# Adjusting strain along [100] under uniaxial stress to reach a set net spin moment per atom for BaSrRu2O6 (Amm2)

Calculations with PBE in Quantum ESPRESSO 7.5 serve to determine the strain along [100] under uniaxial stress at which BaSrRu2O6 (Amm2) reaches a net spin moment per atom of 0.085 μB, within 0.005 μB. Calculations can be carried out only at the following settings: 0, +1, +2 and +3 %.

The first run, at 0 %, gives 0.106 μB. With the first run at the end of the available range and its result too high, all remaining candidates lie on one side. +2 % is tried next and gives 0.001 μB. Between 0 % and +2 % the target is crossed, so a run at +1 % follows, giving 0.085 μB. The search is complete, since this value is within the tolerance.